I want the share of Ti replaced by Zr at which the lattice parameter a of TiSe2 (single layer) reaches 3.490 Å, within 0.020 Å. I calculate it with GFN1-xTB in tblite. I can only run the calculation at 0, 33.3, 66.7 and 100 %.

Starting point 66.7 %. Result: 3.611 Å. The value is too high, and one run gives no direction. Second run at 0 %: 3.493 Å. That meets the target of 3.490 Å, and I end the search.